For GaBP2 (P3m1), we search for the biaxial strain in the (0001) plane that yields a mean nearest-neighbour distance of 2.067 Å within 0.001 Å, running PBEsol calculations in Quantum ESPRESSO. Runs are available at -1.6, -0.8, 0, +0.8 and +1.6 % and at no other settings.

Starting at 0 %, we find 2.074 Å. The current result is too high, and stretching a crystal usually moves its atoms apart. The next run therefore uses −0.8 % and yields 2.067 Å. This is within the tolerance of the target value, so the search ends.